The question was which of these 15 crystals that contain scandium has a band gap of 2.18 eV, give or take 0.06 eV. I ran the candidates one by one with RPBE in VASP. The table lists the volume per atom of every candidate. These values come from earlier calculations.

\begin{tabular}{lrr}
\hline
candidate & structure & volume per atom (Å³) \\
\hline
ScFe2BiO6 & R3 & 12.333 \\
Sc5GaN6 & P2/m & 11.540 \\
ScAl2InN4 & R3m & 10.581 \\
ScInN2 & Pmmn & 12.583 \\
ScInN2 & P4/mmm & 12.628 \\
YScN2 & P4/mmm & 13.525 \\
ScZnTlC2 & P-4m2 & 18.360 \\
Sc3In2N5 & I4/mmm & 12.438 \\
Sc5AlN6 & P2/m & 11.302 \\
ScAl3N4 & Pm-3m & 9.552 \\
Sc2SeO2 & I4/mmm & 15.543 \\
ScAlN2 & P4/nmm & 10.368 \\
ScAlN2 & P4/mmm & 10.401 \\
ScNi5 & P6/mmm & 13.289 \\
Sc2TeO2 & I4/mmm & 17.029 \\
\hline
\end{tabular}

For crystals that contain scandium, earlier results show a clear trend. A larger volume per atom usually means a smaller band gap. So I picked candidates with that in mind.

The first run was for ScAlN2 (P4/mmm). It gave a band gap of 0.81 eV. The value was too low, so the next candidate needed a smaller volume per atom. ScAl3N4 has 9.552 Å³. Its result was 2.17 eV. This one fits, so I stopped here.